**Longitudinal speed of sound as a selection criterion for crystals that contain tin**

The task is to find, among 8 crystals that contain tin, one with a longitudinal speed of sound of 5.06 km/s to within 0.07 km/s. Candidates are calculated one by one with PBE in SIESTA 5.4.2. The following table gives, for each candidate, the mean nearest-neighbour distance as found in earlier calculations.

\begin{tabular}{lr}
\hline
candidate & mean nearest-neighbour distance (Å) \\
\hline
CuSn2 (fluorite) & 2.8216 \\
SnF2 (fluorite) & 2.5381 \\
NaSnP (P6\_3mc) & 2.7551 \\
Pt3Sn (Cu3Au type) & 2.8813 \\
NiCu2AuSn4 (P3m1) & 2.6234 \\
ZrNiSn (half-Heusler) & 2.6632 \\
HfZn4SnO8 (F-43m) & 2.0389 \\
MgAuSn (half-Heusler) & 2.8241 \\
\hline
\end{tabular}

In earlier results for crystals that contain tin, those with a larger mean nearest-neighbour distance have mostly shown a lower longitudinal speed of sound. The search makes use of this.

The first calculation, for Pt3Sn, yields 3.95 km/s.

With the result below the target, SnF2 follows, having a mean nearest-neighbour distance of 2.5381 Å, which is smaller. Its result is 4.25 km/s.

The value lies below the target, so HfZn4SnO8, whose mean nearest-neighbour distance of 2.0389 Å is smaller, is calculated next, giving 5.64 km/s.

The mean nearest-neighbour distance of the wanted crystal should lie between 2.0389 Å and 2.5381 Å, on the evidence of the results so far and the rule behind the search. No untried candidate is to be found there, so the search stopped after three runs. The nearest result was 5.64 km/s, for HfZn4SnO8.